The study seeks the strain along [111] under uniaxial stress at which Sn (diamond) has a mean nearest-neighbour distance of 2.8081 Å, within 0.0010 Å. We run GFN1-xTB in tblite 0.8.0 to find it. Runs are available at -2, -1, 0, +1 and +2 % and at no other setting.

Our first run uses 0 % and returns 2.8175 Å. The value so far is too high. Since stretching a crystal usually moves its atoms apart, the search moves to -1 %, which gives 2.8087 Å. The value is close enough to the target, so the search concludes after two runs.